Task: find the pressure at which the density of InN (rock salt) reached 8.59 g/cm³, within 0.03 g/cm³. Calculations were run with TPSS in VASP. Runs were possible only at 0, 3, 6 and 12 GPa.

The series began at 12 GPa, with a result of 8.83 g/cm³.

The value so far was too high. Since pressure raises the density, the next run used 6 GPa, on the side this pointed to, and gave 8.58 g/cm³.

This result was close enough to the target of 8.59 g/cm³, within the tolerance, and the search was finished.